We determine the share of In replaced by Al at which the density of InO (I4/mmm) reaches 5.055 g/cm³ to within 0.100 g/cm³, using SG4 calculations in VASP. No settings other than 0, 25, 50, 75 and 100 % were included in the calculations.

Starting at 50 %, we obtain 4.815 g/cm³.

This falls short of the target, and a single run does not indicate the direction of change, so a second run is performed at 25 %, giving 5.402 g/cm³. The target of 5.055 g/cm³ is bracketed by the neighbouring settings 25 % and 50 %, but both results lie outside the tolerance. The best available setting is 50 %, which gives 4.815 g/cm³, and a straight-line interpolation puts the target at approximately 40 %.